Finding the biaxial strain in the (0001) plane at which W2TeSe2S (P3m1) reaches a target minimum direct gap

Target: a minimum direct gap of 1.15 eV for W2TeSe2S (P3m1), with a tolerance of 0.02 eV. We vary the biaxial strain in the (0001) plane and calculate each case with HSE06+D3 in VASP 6.6.1. Any run has to use one of -0.8, 0, +0.8 and +1.6 %. Settings in between are not available.

We start at 0 % and get 1.29 eV.

This is above the target, and one run is not enough to know which way to move. At +0.8 % the result is 1.16 eV. That is inside the tolerance. No further runs are needed.